So here's the problem: of 9 crystals of three elements, which one has an effective hole mass of 0.7 mₑ, to within 0.1 mₑ? We'll compute the effective hole mass one candidate at a time, with PBEsol in VASP.

From earlier calculations, we already know the minimum direct gap of each candidate:

```
candidate  structure  minimum direct gap (eV)
LiAuBr2         R-3m                     1.13
Al5GaAs6          Cm                     1.41
Mg5Zn2O7        Immm                     2.72
ScTaO4         I-4m2                     2.96
Zn3SeS2           Cm                     1.66
Al7GaP8           Pm                     1.73
GaAuS2          R-3m                     1.33
NbVO5             Cc                     2.13
Al4InSb5         R3m                     0.83
```

Earlier results for crystals of three elements show that those with a larger minimum direct gap mostly have a larger effective hole mass. That gives us a way to choose the next candidate.

The first candidate is NbVO5, which gives 2.7 mₑ. The value is above the target, so we move to Al4InSb5, with its smaller minimum direct gap of 0.83 eV. It gives 0.2 mₑ. Using a straight line through the two latest results, we'd want a minimum direct gap of about 1.09 eV. Among those left, LiAuBr2 is nearest at 1.13 eV, and its result is 0.7 mₑ. That is within the tolerance, so this crystal is the one we were looking for, found after three runs.